Among 9 crystals of space group Cm, a crystal with a density of 5.427 g/cm³ ± 0.060 g/cm³ is sought. Candidates are calculated one after another using CP2K 2026.2 at the PBE+D3 level.

The mean atomic mass of each candidate is already known and is listed below.

| candidate | mean atomic mass (u) |
|---|---|
| In2AsP | 83.9 |
| GaIn5Sb5As | 110.6 |
| Ga6Sb5P | 88.2 |
| Ga6Sb5N | 86.8 |
| BiSb3Te6 | 134.0 |
| Ga6Sb5As | 91.8 |
| GeSn3C2 | 75.5 |
| Ca4B3SbO10 | 26.4 |
| AlGa6InAs6P2 | 67.0 |

For crystals of space group Cm, earlier results indicate that the density is mostly higher where the mean atomic mass is higher. The candidates are chosen on this basis.

A first calculation for AlGa6InAs6P2 gave a density of 4.761 g/cm³.

Being below the target, the result points to a higher mean atomic mass. For Ga6Sb5P (mean atomic mass 88.2 u), the calculation gave 5.214 g/cm³.

Joining the last two results by a straight line, the target corresponds to a mean atomic mass of approximately 98.2 u. The calculation for Ga6Sb5As, the nearest remaining candidate at 91.8 u, gave 5.325 g/cm³.

As the last result is too low, GaIn5Sb5As, with a higher mean atomic mass (110.6 u), was calculated next and gave 5.458 g/cm³.

This crystal reproduces 5.427 g/cm³ within the tolerance and is therefore the one that was looked for.